The aim of this part of the work was to locate the strain along [111] under uniaxial stress for which the volume per atom of Y2Ge2O7 (Fd-3m) equals 11.49 Å³ within a tolerance of 0.01 Å³. The calculations were carried out with PBE in VASP. Since runs are possible only at -1.2, 0, +1.2 and +2.4 %, the answer is restricted to these values.

At 0 %, the initial run gives 11.43 Å³. It is known that stretching a crystal usually gives it more volume. As the current result was too low, this pointed to +2.4 % as the next setting, and the run there gave 11.56 Å³. A straight line through the last two results reaches the target at about +1.1 %. The nearest available setting is +1.2 %, which gives 11.49 Å³. This is close enough to the target of 11.49 Å³ to fall within the tolerance, which ended the search.

A complete record of the runs discussed above is given in the table that follows, in the order of their execution.

| strain (%) | volume per atom (Å³) |
|---|---|
| 0 | 11.43 |
| 2.4 | 11.56 |
| 1.2 | 11.49 |